At which pressure does the mean nearest-neighbour distance of NiCu7 (Cmmm) reach 2.506 Å, within 0.004 Å? I answered this with PBE calculations in VASP. The only settings available for runs are 0, 4, 8, 12 and 16 GPa.

First run: 0 GPa, result 2.548 Å. The result so far is too high. Since pressure usually brings the atoms closer together, I moved to 8 GPa, which gives 2.509 Å. That is within the tolerance, so the search ends here.